# A worked example: setting the bulk modulus of AlN (wurtzite) through the share of Al replaced by Ga

The task is to find the share of Al replaced by Ga at which AlN (wurtzite) has a bulk modulus of 155.4 GPa, allowing a deviation of 1.0 GPa. To do so, we perform calculations with MACE-MPA-0 in MACE 0.3.16. The available settings are limited to 0, 33.3, 66.7, 83.3 and 100 %, and the answer must be sought among these.

A first calculation is made at 0 %. The result is 175.6 GPa. Since the first run sat at the edge of the available settings and its value was too high, the remaining settings all lie on one side. Of these, 66.7 % is tried next and gives 162.6 GPa. Since the last step brought us closer without reaching the target, we continue in the same direction to 83.3 %. The result is 158.5 GPa. Assuming a straight line through the two most recent points, we expect the target at about 96 %. The run at 100 %, the nearest available setting, gives 155.2 GPa. This lies within the tolerance, and we stop the search at this point.